This search asks which of 14 crystals that contain tantalum reaches a density of 13.6 g/cm³, with a tolerance of 0.3 g/cm³. The calculations use MS1 in VASP and treat the candidates one by one. For each candidate the mean atomic mass is known in advance, as the following table shows.

| candidate | mean atomic mass (u) |
|---|---|
| TaPt6Mo (P-6m2) | 181 |
| TiTaCN (P-6m2) | 64 |
| Ta2V2Si4As3P (I4mm) | 69 |
| TaWCN (P-6m2) | 98 |
| ZrTaC2 (P-3m1) | 74 |
| TaRh6Mo (P-6m2) | 112 |
| TaNbRh6 (P4/mmm) | 111 |
| TaAl (Cmmm) | 104 |
| Ta3NbRh12 (Im-3m) | 117 |
| TaRh3 (Cu3Au type) | 122 |
| TaC (rock salt) | 96 |
| TaNbCN (P-6m2) | 75 |
| TaB (rock salt) | 96 |
| La2TaNbS8 (C2) | 67 |

We can let earlier results guide the search. Among crystals that contain tantalum, those with a higher mean atomic mass have mostly also shown a higher density.

We begin with ZrTaC2, whose density comes out as 10.3 g/cm³. Since the result is too low, the next candidate should have a higher mean atomic mass. TaAl, at 104 u, gives 10.5 g/cm³. To bring the value up toward the target, we pick a crystal with a higher mean atomic mass, namely TaRh3 with 122 u. It yields 14.2 g/cm³. A linear estimate from the last two results gives a mean atomic mass of about 119 u. The closest remaining candidate is Ta3NbRh12, at 117 u. The result is 13.6 g/cm³. This crystal therefore meets the target of 13.6 g/cm³ within the tolerance, and the search stops after four runs.